## Setting the formation energy of MgZn3O4 (Cmc2_1) through the share of Zn replaced by Cd

At which share of Zn replaced by Cd does the formation energy of MgZn3O4 (Cmc2_1) reach −1.422 eV/atom, within 0.020 eV/atom? Answered by PBEsol calculations in Quantum ESPRESSO. The settings are limited to 0, 16.7, 66.7, 83.3 and 100 %.

At 83.3 % the result is −1.471 eV/atom. Too low. A second run at 66.7 % shows which way to go. It gives −1.532 eV/atom. A straight line through the last two results points to about 97 %. 100 % is the nearest setting and gives −1.417 eV/atom. This lies within tolerance. No further runs are needed.

The runs are collected in the table below, earliest first.

```
share replaced (%)  formation energy (eV/atom)
83.3                                    −1.471
66.7                                    −1.532
100                                     −1.417
```